# The formation energy of crystals of three elements and a search for a chosen value

The task is to pick, from 11 crystals of three elements, one with a formation energy of -1.8039 eV/atom, allowing 0.0800 eV/atom either way. The formation energy of each candidate is calculated with r2SCAN in the unnamed code, one at a time. Before starting, it helps to look at the mean nearest-neighbour distance of the candidates, which earlier calculations have already provided.

```
candidate,mean nearest-neighbour distance (Å)
VPb2O4 (I4/mmm),2.12
TaNbMo2 (Heusler),2.79
TlPbI3 (Cmcm),3.28
CoSnPb (Ima2),2.74
Y3CuN (Pm-3m),2.56
Zr3Ti3C4 (P3m1),2.18
AlCu5Au2 (I4/mmm),2.55
LiY6Ag (P-6m2),3.34
AgPtW2 (Pmm2),2.73
Y3ScO (Pm-3m),2.64
VIrO4 (Cmmm),1.93
```

A useful guide here comes from earlier results for crystals of three elements. In these, a larger mean nearest-neighbour distance is mostly found together with a higher formation energy, and we chose candidates accordingly.

We begin the search with TlPbI3 and obtain a formation energy of -0.9126 eV/atom. This is too high, so we next take a crystal with a smaller mean nearest-neighbour distance: CoSnPb, whose mean nearest-neighbour distance is 2.74 Å. It gives 0.2766 eV/atom. The result for CoSnPb does not fit the rule of thumb, since it lies further from the target than before. More than the mean nearest-neighbour distance must play a part, so we keep searching. Since we are above the target, we look for a smaller mean nearest-neighbour distance. For VIrO4 it is 1.93 Å, and the result is -1.7593 eV/atom. This crystal is therefore the one we set out to find, with -1.8039 eV/atom as the target, and no further candidates needed checking.